The aim here is to find the pressure at which the volume per atom of MoTeO6 (P4/mmm) reaches 13.45 Å³, to within 0.02 Å³. This was done with calculations using PBEsol in Quantum ESPRESSO. For this part of the report, the only settings that could be modelled were 0, 1.5, 3 and 6 GPa.

I started at 0 GPa, which gives 13.67 Å³. It is known that pressure lowers the volume per atom. As the result up to this point was too high, this pointed towards 3 GPa, which gave 13.46 Å³. The result is within the tolerance of the target, so the search finished after two runs.